In this example, runs with HSE06@PBE in GPAW are made at different settings of strain along [1-100] under uniaxial stress until the minimum direct gap of NaS (P-62m) lies within 0.01 eV of 2.72 eV. All calculations used structures previously relaxed with PBE. Only the settings -3, -2, -1 and 0 % can be computed.

We begin at 0 %, which yields 2.76 eV. An extreme setting was used first, and the value it produced is above the target. Because no setting lies further out, the search proceeds inward to -2 %, which gives 2.69 eV.

A straight line through the last two runs reaches the target at about -1.1 %. The nearest available setting is -1 %, which gives 2.72 eV. This meets the target of 2.72 eV within the tolerance. The search is complete.